### On the strain along [0001] under uniaxial stress required for a given Fermi velocity of AuSn (NiAs type)

Which strain along [0001] under uniaxial stress brings the Fermi velocity of AuSn (NiAs type) to 11.44 ×10⁵ m/s, within 0.01 ×10⁵ m/s? Calculations with rev-vdW-DF2 in CP2K 2026.2 can answer this. Calculations can only be run at the following settings: -1, -0.5, 0, +0.5 and +1 %.

At +1 %, the calculation gives 11.48 ×10⁵ m/s.

Since the starting point was an extreme setting and the result was too high, the search can only move in one direction. The next candidate is +0.5 %, and it yields 11.44 ×10⁵ m/s.

The search ends here, with 11.44 ×10⁵ m/s at +0.5 %, after two runs.